I am looking for the biaxial strain in the (001) plane at which the volume per atom of ZnCu2GeSe4 (I-42m) comes to 21.94 Å³ (within 0.03 Å³), using PBE+D3(BJ) in CP2K. My runs are restricted to -1.5, 0, +1.5 and +3 %.

My first calculation was at +3 %. The result is 22.37 Å³. The value so far was too high. Since stretching a crystal usually gives it more volume, I moved to +1.5 %, on the side this points to, and obtained 22.16 Å³. Fitting a line to the last two runs puts the target at about -0.1 %, so I went to 0 % as the nearest setting. It gives 21.93 Å³. This result lies within the tolerance, and I ended the search at this point.